**Search among scandium vacancies for a given defect formation energy**

Target: a defect formation energy of 9.347 eV, within 0.400 eV, among 12 scandium vacancies. Calculations run one candidate at a time, with PET-OMat-S in UPET 0.3.1.

The candidates, with outward shift of the neighbours as known from earlier calculations:

| candidate | crystal structure | defect | mean outward shift of neighbours (Å) |
|---|---|---|---|
| ScAlGa2O6 | R3 | Sc vacancy, cell of 39 atoms | 0.127 |
| Sc2Se3 | R-3 | Sc vacancy (site 2 of 3), cell of 39 atoms | 0.049 |
| ScNbSi4 | I4/mmm | Sc vacancy, cell of 23 atoms | −0.122 |
| Sc6AlInN8 | P2/m | Sc vacancy (site 1 of 4), cell of 31 atoms | 0.129 |
| LiSc2Co | Heusler | Sc vacancy, cell of 31 atoms | −0.436 |
| MgSc2S4 | spinel | Sc vacancy, cell of 27 atoms | 0.254 |
| ScGaO3 | R32 | Sc vacancy, cell of 39 atoms | 0.230 |
| ScZr | P3m1 | Sc vacancy (site 2 of 5), cell of 39 atoms | −0.013 |
| Sc2Au2GeSn | P-4m2 | Sc vacancy (site 1 of 2), cell of 23 atoms | 0.054 |
| LaScO3 | Pnma | Sc vacancy, cell of 39 atoms | 0.128 |
| Sc2ZnS4 | spinel | Sc vacancy, cell of 27 atoms | 0.106 |
| Sc5InN6 | P2/m | Sc vacancy (site 1 of 3), cell of 23 atoms | 0.135 |

Guide for the choice: in earlier results for scandium vacancies, outward shift of the neighbours and defect formation energy mostly rise together, a larger outward shift of the neighbours with a higher defect formation energy.

1. First candidate: the Sc vacancy in ScNbSi4, with a defect formation energy of 3.086 eV.
2. To raise the result, the next crystal has a larger outward shift of the neighbours: the Sc vacancy in Sc5InN6, at 0.135 Å. Its calculation gives 9.141 eV.

Close enough to 9.347 eV, so this crystal is the one looked for.